We wish to know the biaxial strain in the (001) plane at which the bulk modulus of AlGa2N3 (I-4m2) comes to 201 GPa, give or take 1 GPa. Calculations with PBEsol, carried out in Quantum ESPRESSO, will settle the question. We are restricted to the settings -1, -0.5, 0, +0.5 and +1 %, since runs are possible at these and at no others.

The first run, at 0 %, gives 194 GPa. Since the result is too low and its trend is not yet known, a second calculation is carried out at −0.5 %, giving 198 GPa. A straight line through the last two runs reaches the target at about −0.88 %. The nearest available setting is −1 %, which gives 201 GPa. That result is close enough to the target of 201 GPa, and the search ends after three runs.